### Screening of crystals of four elements with respect to formation energy

Among 12 crystals of four elements, the one with a formation energy of −3.116 eV/atom, within 0.100 eV/atom, was sought. The formation energy was calculated for one candidate at a time at the r2SCAN level with VASP. Values of the mean nearest-neighbour distance are available from earlier calculations for all candidates and are collected in the following table.

```
candidate,structure,mean nearest-neighbour distance (Å)
BeCd5Se3S3,P3m1,2.482
KHf2TiO6,Amm2,2.052
NiPdSiGe,Pmm2,2.371
BaZrTi2O7,Imma,2.020
Al3CoNiCu,Amm2,2.464
ZrSnPb2O6,Pmm2,2.110
HfTi2WO8,Imm2,1.980
Zr2Hf2CN2,P2,2.239
ZrTiSiGe,Pmmm,2.685
Ti2TaNbN4,R3m,2.143
Zr4Hf8AlGa3,Fmm2,3.001
Zr2Si3Ge3C2,R3m,2.182
```

The choice of the next candidate was based on earlier results for crystals of four elements, according to which a larger mean nearest-neighbour distance is mostly accompanied by a higher formation energy.

Initially, Ti2TaNbN4 was calculated, and its formation energy was found to be −1.534 eV/atom.

This result is too high, so a crystal with a smaller mean nearest-neighbour distance was chosen next: HfTi2WO8, whose mean nearest-neighbour distance is 1.980 Å. It gave −3.115 eV/atom.

With this value, the crystal sought was found, and no further candidates were examined.